Objective: find the biaxial strain in the (100) plane at which the mean nearest-neighbour distance of TaVO5 (Pmn2_1) reaches 1.802 Å, within 0.001 Å. Method: PET-OMat-S calculations in UPET. Calculations can be carried out for -3, -1.5, 0, +1.5 and +3 % only, and at no other setting.

The first run, at −3 %, gives 1.817 Å.

The extreme setting used first gave a value above the target, so the search continues on one side only, with 0 %. The result is 1.810 Å.

The last two runs, joined by a straight line, give an estimate of about +3.4 %. The next run is at +3 %, the nearest setting available, and gives 1.802 Å.

This is within tolerance of the target, and the search ends.